### Finding the share of Cu replaced by Li that gives VCu3S4 (P-43m) a chosen volume per atom

We look for the share of Cu replaced by Li at which VCu3S4 (P-43m) has a volume per atom of 22.3 Å³, within 0.5 Å³, using PBEsol in SIESTA 5.4.2. Keep in mind that runs can be done only at 0, 33.3, 66.7 and 100 %.

Our first run is at 66.7 %. It yields 23.3 Å³. This is too high, and one run does not tell us which way to go. A second run at 0 % gives 19.0 Å³.

The target lies between the results at 0 % and 66.7 %, so we try 33.3 %, which lies between them. It gives 21.0 Å³. No setting meets the target of 22.3 Å³. The neighbouring settings 33.3 % and 66.7 % give results on either side of it, but neither falls within the tolerance. The closer one is 66.7 %, with 23.3 Å³. A straight line between the two results reaches the target at about 52 %.

All of the runs mentioned so far are collected below in the order they were made.

```
share replaced (%),volume per atom (Å³)
66.7,23.3
0,19.0
33.3,21.0
```